This page follows a search among 10 crystals of space group P-43m that contain nitrogen for a band gap of 3.265 eV, within 0.100 eV. Each candidate gets its own LDA calculation in VASP.

The known mean atomic mass of every candidate appears in the following table.

| candidate | mean atomic mass (u) |
|---|---|
| Ga3InN4 | 47.5 |
| Al3BN4 | 18.5 |
| Ga4N | 58.6 |
| LiZnN | 28.8 |
| Al4PN3 | 22.6 |
| B4As3N | 35.3 |
| In4PN3 | 66.5 |
| ScAl3N4 | 22.7 |
| Al3SbN4 | 32.3 |
| Al4Sb3N | 60.9 |

Among crystals of space group P-43m that contain nitrogen, a higher mean atomic mass mostly goes with a smaller band gap, according to earlier results. This guides which candidate we try.

We begin with Ga3InN4 and obtain a band gap of 1.166 eV.

The value falls short, and Al3BN4 (mean atomic mass 18.5 u, which is lower) comes next, giving 3.276 eV.

That makes this crystal the one we want, and we stop here.